The question for Si11Sn (Cm) is at which pressure its lattice parameter c reaches 12.67 Å, within 0.02 Å. We answer it with PBE calculations in VASP. Keep in mind that the calculations can only be done at 0, 2, 4, 6 and 8 GPa.

At 0 GPa, the first result is 13.16 Å. So far the result is too high. We know that pressure usually shortens the lattice parameters, so that points to 2 GPa as the next setting. It gives 13.02 Å. That moved toward the target but fell short, so we push on to 6 GPa and get 12.78 Å. From the last two runs, a linear estimate lands at about 7.8 GPa. The closest setting we can use is 8 GPa. Result: 12.68 Å. Good enough: it is inside the tolerance band around 12.67 Å, so no further runs are needed.